Which biaxial strain in the (11-20) plane brings the density of TiCo6Ge6 (P6/mmm) to 8.794 g/cm³, within 0.020 g/cm³? Calculations with PBEsol in GPAW 26.7.0 can answer this. Please keep in mind that only -3.6, -2.4, -1.2 and 0 % can be computed. Intermediate settings are not accessible.

At 0 %, the calculation gives 8.534 g/cm³. At this point the result is too low. It is known that stretching a crystal usually lowers its density, so the search moves to -2.4 %. This gives 8.803 g/cm³. This meets the target within the tolerance. The search is complete after two runs.